# Finding the pressure at which Ru (hcp) has the desired density

For Ru (hcp), the pressure is sought at which the density equals 12.28 g/cm³ to within 0.02 g/cm³. The calculations use PBE in ABINIT. Only the settings 0, 2.5, 5 and 10 GPa are available for runs.

The initial run at 0 GPa gives a value of 12.19 g/cm³.

As pressure raises the density, and the present result is too low, the setting 2.5 GPa lies on the appropriate side. Its run gives 12.29 g/cm³.

The result lies within the tolerance of the target value, so the search is complete after two runs.

By interpolation between the runs, the exact value of 12.28 g/cm³ corresponds to about 2.25 GPa.